Using vdW-DF-cx in SIESTA 5.4.2, candidates from 8 crystals that contain chlorine are calculated in turn to find a longitudinal speed of sound of 3.52 km/s, within 0.03 km/s. Earlier calculations give the mean nearest-neighbour distance of every candidate:

| candidate | mean nearest-neighbour distance (Å) |
|---|---|
| Cs3RbCl4 (Im-3m) | 3.4572 |
| KHgCl3 (cubic perovskite) | 2.8169 |
| K5ICl4 (R-3m) | 3.2045 |
| CsRb3Cl4 (Im-3m) | 3.3899 |
| LaYCl6 (P-6) | 2.8530 |
| CsSnCl3 (cubic perovskite) | 3.0223 |
| Cs3BrCl2 (Immm) | 3.4763 |
| LiNbCl6 (R-3) | 2.3940 |

In crystals that contain chlorine, mean nearest-neighbour distance is a useful guide, since earlier results mostly pair a larger mean nearest-neighbour distance with a lower longitudinal speed of sound.

Starting with CsRb3Cl4: 3.44 km/s. To raise the result, the next crystal has a smaller mean nearest-neighbour distance: K5ICl4, at 3.2045 Å. Its calculation gives 3.51 km/s. The search ends here, with this crystal as the answer.